## Finding the pressure that gives VCoB2 (I-4m2) a chosen lattice parameter a

At which pressure does the lattice parameter a of VCoB2 (I-4m2) reach 2.9362 Å, within 0.0020 Å? Calculations with PBEsol in VASP answer this. The choice is limited to 0, 2.5, 5 and 7.5 GPa, since runs are possible only there.

Starting at 7.5 GPa, the value is 2.9313 Å.

2.5 GPa comes next and gives 2.9474 Å. It was chosen because the value so far is too low and pressure usually shortens the lattice parameters.

The last two runs, joined by a straight line, point to about 6.0 GPa. At 5 GPa, the nearest available setting, the value is 2.9392 Å.

The neighbouring settings 5 GPa and 7.5 GPa bracket the target of 2.9362 Å, but neither result lies within the tolerance. The closest is 5 GPa, with 2.9392 Å. A straight line between the two results reaches the target at about 5.9 GPa.

The following table gives every run in the sequence in which it was carried out.

```
pressure (GPa)   a (Å)
7.5             2.9313
2.5             2.9474
5               2.9392
```